## Reaching a wanted change in volume per atom in TiWO5 (I4mm) by adjusting the pressure

For TiWO5 (I4mm), we look for the pressure that brings the change in volume per atom to −8.7 %, allowing a deviation of 0.5 %, and we do so by running r2SCAN calculations in VASP. The calculations, however, can be carried out only at 4, 8, 12 and 16 GPa, so any answer has to come from among these settings.

The first run, at 4 GPa, gives −2.8 %. A value that is too high at an end of the range tells us which way to go, since settings exist on one side only. The next step is 8 GPa, and this run gives −5.6 %.

Fitting a straight line to the last two points, we expect the target at about 12.4 GPa, so the next run is at 12 GPa, the nearest available setting. It yields −8.5 %. Since this is within the tolerance of the target, the search ends at this point.